Target: a minimum direct gap of 4.456 eV for AlB2N3 (C2/m), within 0.008 eV. The pressure is varied, and each run is calculated with HSE06@PBE in GPAW 26.7.0. All structures had been relaxed with r2SCAN+rVV10 before these calculations. Only the settings 0, 0.5, 1 and 1.5 GPa are accessible to the calculations.

At 0 GPa, the first run yields 4.396 eV.

With the value of the first run too low at the extreme setting, the search can proceed in one direction only. It continues with 0.5 GPa, giving 4.440 eV.

The step was too small. Going further, to 1 GPa, gives 4.481 eV.

Settings 0.5 GPa and 1 GPa are neighbours, and their results lie on either side of the target, 4.456 eV. Neither is within tolerance, so no setting qualifies. The closest result is 4.440 eV, for 0.5 GPa, and a straight line between the two reaches the target at about 0.70 GPa.